## Finding the biaxial strain in the (0001) plane that gives GaN (wurtzite) a chosen density

We want to find the biaxial strain in the (0001) plane at which GaN (wurtzite) has a density of 5.94 g/cm³, within 0.01 g/cm³. To find it, we use calculations with LDA, carried out in SIESTA. Calculations are available only at the following settings: 0, +1, +2 and +3 %.

At +2 %, the first calculation gives 6.03 g/cm³. The value so far is too high. Since stretching a crystal usually lowers its density, the next setting should lie on the side this indicates, so we try +3 %. It gives 5.94 g/cm³. This lies close enough to the target, and we stop here.